For Sr2HfSnO6 (P4/mmm), the pressure is sought at which the band gap equals 3.666 eV to within 0.020 eV. The runs were made in VASP with r2SCAN. Prior to these calculations, all structures were relaxed with PBEsol. Calculations can be carried out only at the following settings: 0, 2, 4 and 6 GPa.

A first run was made at 0 GPa, giving 3.521 eV. As the value from the first run, made at the edge of the available settings, was too low, only settings on one side are left to be considered. The run with 4 GPa gives 3.820 eV. A linear estimate from the last two runs places the target near 1.9 GPa. The closest available setting is 2 GPa, where 3.673 eV was obtained. The result lies within the tolerance of the target, and no further runs are made. In total, three runs were required.

The table below lists every run described above, in chronological order.

```
pressure (GPa)  band gap (eV)
0                       3.521
4                       3.820
2                       3.673
```